Crystals that contain tin: selection by effective electron mass

Using vdW-DF-C09 in SIESTA, the effective electron mass is calculated for candidates from a set of 11 crystals that contain tin, one after another, until one reaches 0.389 mₑ within 0.010 mₑ. The following table summarizes the minimum direct gap of the candidates, as obtained in earlier calculations.

| candidate | structure | minimum direct gap (eV) |
|---|---|---|
| Zn2CdSnO4 | Pm | 1.847 |
| Ge3Sn3N8 | R3 | 0.824 |
| MgSn3O4 | I4mm | 1.794 |
| SnPbO2 | P4/nmm | 1.595 |
| SnBr2 | Pnma | 2.308 |
| Ge5SnN8 | Pm | 1.204 |
| Mg4SnTeSe4 | R3m | 1.505 |
| SrZrSnPbO6 | P4/mmm | 1.927 |
| SrTi2SnO6 | P4/mmm | 1.695 |
| SrHfSnPbO6 | P4/mmm | 2.012 |
| Ba2TiSnO6 | Fm-3m | 2.737 |

In earlier results for crystals that contain tin, those with a larger minimum direct gap mostly had a larger effective electron mass. The search relies on this trend when choosing candidates.

1. The first calculation is made for MgSn3O4 and yields 0.309 mₑ.
2. Because the last result is too low, the search moves to a crystal with a larger minimum direct gap, namely SrHfSnPbO6 (2.012 eV). The result is 0.386 mₑ.

That result is within the tolerance, so this is the crystal that was sought.